Which of these 13 crystals of three elements has a longitudinal speed of sound of 3.49 km/s, to within 0.20 km/s? We find out by calculating candidates one after another with PET-OMAD-S in UPET.

The mean atomic mass of each candidate is already known and is listed below.

```
candidate,structure,mean atomic mass (u)
ZrTa2B6,R-3m,57.6
In2SbAs,Pmn2_1,106.6
CoAsS,P2_13,55.3
Na6CdBr8,Fm-3m,59.3
Li7NbO6,R3,17.0
LaSn2Pb,P4/mmm,145.9
Pd4SiGe3,Pm,84.0
TaWB2,R-3m,96.6
HfSiC2,R3m,57.6
AlB2N3,Cmc2_1,15.1
TaNbW2,C2/m,160.4
K3LiI4,Pm-3m,79.0
NaInS2,I-42d,50.5
```

The choice is guided by earlier results for crystals of three elements, where a higher mean atomic mass usually came with a lower longitudinal speed of sound.

First up is Li7NbO6, with a longitudinal speed of sound of 7.53 km/s. That is too high, so we move to a crystal with a higher mean atomic mass: K3LiI4, at 79.0 u. It gives 2.58 km/s. Linear estimate from the last two results: a mean atomic mass of about 67.6 u. Among the candidates left, Na6CdBr8 is closest (59.3 u) and gives 2.93 km/s. Since the value is too low, we try NaInS2, which has a lower mean atomic mass of 50.5 u. Result: 3.43 km/s. That matches the target of 3.49 km/s, and the search ends with this crystal.